Which of 11 crystals that contain oxygen reaches a band gap of 0.857 eV within 0.100 eV? We answer this by calculating each candidate in turn with revPBE in Quantum ESPRESSO 7.5. Earlier calculations give the mean nearest-neighbour distance of each candidate, as the table lists.

| candidate | structure | mean nearest-neighbour distance (Å) |
|---|---|---|
| GeO2 | P3_221 | 1.766 |
| AlGaO3 | R32 | 1.923 |
| AlInO3 | R32 | 2.000 |
| HfGeO4 | Cmmm | 1.968 |
| Ba2ZnMoO6 | Fm-3m | 2.160 |
| ZrO2 | P4_2/nmc | 2.076 |
| Al2GaInO6 | R3 | 1.946 |
| LaYGa2O6 | P4/mmm | 2.108 |
| Ba2TaAlO6 | P4/mmm | 2.152 |
| ZrO | rock salt | 2.310 |
| TaAlGe2O6 | P4/mmm | 2.038 |

Among crystals that contain oxygen, a larger mean nearest-neighbour distance mostly goes with a smaller band gap, according to earlier results. The search uses this to pick the next candidate.

We begin with AlInO3, which gives 2.356 eV.

The result exceeds the target. We therefore pick Ba2ZnMoO6, whose mean nearest-neighbour distance is larger at 2.160 Å, and obtain 2.294 eV.

Since the value lies above the target, we choose a larger mean nearest-neighbour distance and calculate ZrO (2.310 Å), which gives 0.000 eV.

The search rule, applied to the results so far, puts the mean nearest-neighbour distance of the wanted crystal between 2.160 Å and 2.310 Å. No remaining candidate has a mean nearest-neighbour distance in that window, so the screening stops here. The nearest value comes from ZrO, with 0.000 eV.